Locating a target electron affinity within films that contain indium

The electron affinity of 14 films that contain indium is computed candidate by candidate at the PBE level in GPAW until a value of 4.057 eV within 0.040 eV is obtained. The crystal structures had been relaxed beforehand with r2SCAN. Values of the band gap from earlier calculations are given below for all candidates.

```
candidate	crystal structure	film	band gap (eV)
AlInP2(100)	Pmn2_1	4.0 Å	2.13
AlGaIn2P4(010)	Cm	8.1 Å	1.44
In3As2N(100)	I-4m2	4.1 Å	0.30
AlGaInAs3(11-20)	P3m1	4.1 Å	1.81
InAlN2(010)	Pna2_1	10.0 Å	1.27
InAs(001)	Pa-3	3.7 Å	1.72
In3AsPN(010)	Cm	8.1 Å	0.85
CuInS2(110)	I-42d	9.7 Å	0.67
InSb(10-10)	wurtzite	15.9 Å	0.37
In3SbP2(010)	Imm2	12.9 Å	0.47
In2SbP(11-20)	P3m1	6.7 Å	0.75
AlInSbP(11-20)	R3m	6.4 Å	0.46
InP(11-20)	wurtzite	6.3 Å	1.36
Al2InAs3(11-20)	P3m1	6.2 Å	0.50
```

Candidates are selected on the basis that, for films that contain indium, earlier results mostly link a larger band gap with a smaller electron affinity. The first candidate, In2SbP(11-20), yields an electron affinity of 4.159 eV. A larger band gap is sought next because the value is too high, and In3AsPN(010), with a band gap of 0.85 eV, gives 4.135 eV. As the result is too high, InAlN2(010) is calculated next, its band gap of 1.27 eV being larger. It yields 4.189 eV. The result for InAlN2(010) moves away from the target, contrary to the rule of thumb, indicating that band gap alone does not determine the outcome. The search is continued. A larger band gap is sought next because the value is too high, and AlGaIn2P4(010), with a band gap of 1.44 eV, gives 3.906 eV. Taking a straight line through the preceding two results, a band gap near 1.35 eV is predicted. Among the remaining crystals, InP(11-20) (1.36 eV) is nearest and yields 4.074 eV. This crystal is therefore the one sought, and the search was ended after five runs.